We looked for the biaxial strain in the (0001) plane that brings the band gap of CrF3 (R-3c) to 1.07 eV (tolerance 0.01 eV), calculating with PBE in VASP. The crystal structures had been relaxed beforehand with PBEsol. Calculations can only be run at the following settings: 0, +1.2, +2.4 and +3.6 %.

At 0 % the result is 1.19 eV. Starting from an extreme setting gave a value above the target. That leaves only the settings on one side, and +2.4 % comes next, at 1.11 eV. From the last two runs, a linear estimate gives roughly +3.6 %. The run at +3.6 %, the closest available, yields 1.07 eV. That meets the tolerance, and the search finishes after three runs.